One at a time, 10 crystals of space group P2/m are examined with PBE in the unnamed code to find a crystal whose mean nearest-neighbour distance comes to 2.445 Å, within 0.020 Å.

The table below gives the known mean atomic mass of every candidate.

```
candidate   mean atomic mass (u)
NaLaZrTiO6                    40
KLaZrTiO6                     41
Ca4SnPbO8                     44
SiGeSn2O8                     39
SrCu2N2                       49
Hf2TiVN4                      64
Ni3Cu3Ir2                     94
Zr2HfN3                       67
TiTaPt2Si4                    91
LiLaZrTiO6                    38
```

In crystals of space group P2/m, as earlier calculations show, a higher mean atomic mass mostly coincides with a larger mean nearest-neighbour distance. The search takes this tendency as its guide.

Beginning with SrCu2N2, the mean nearest-neighbour distance is found to be 2.054 Å.

The last result lies below the target, which points to a crystal with a higher mean atomic mass. TiTaPt2Si4, at 91 u, produces 2.538 Å.

With the value above the target, Zr2HfN3 is chosen for its lower mean atomic mass of 67 u. Its result is 2.274 Å.

The results gathered so far, read alongside the guiding rule, place the mean atomic mass of the sought crystal somewhere between 67 u and 91 u. No untested candidate sits within those bounds, and so the search ends here. The closest value came from TiTaPt2Si4, with 2.538 Å.